The aim is to find the pressure that gives Lu (hcp) a density of 11.4 g/cm³, to within 0.1 g/cm³. Runs with PBE in VASP settle the question. Runs are available only at the following settings: 0, 2, 4 and 8 GPa.

The first run, at 0 GPa, gives 10.0 g/cm³. At this point the value is too low. We know that pressure raises the density. Following that, the next choice is 2 GPa, and the result is 10.4 g/cm³. Drawing a straight line through the last two results puts the target near 7.0 GPa. The closest setting on offer is 8 GPa, and it gives 11.4 g/cm³. That is within the tolerance of the target, so the search ends after three runs in total.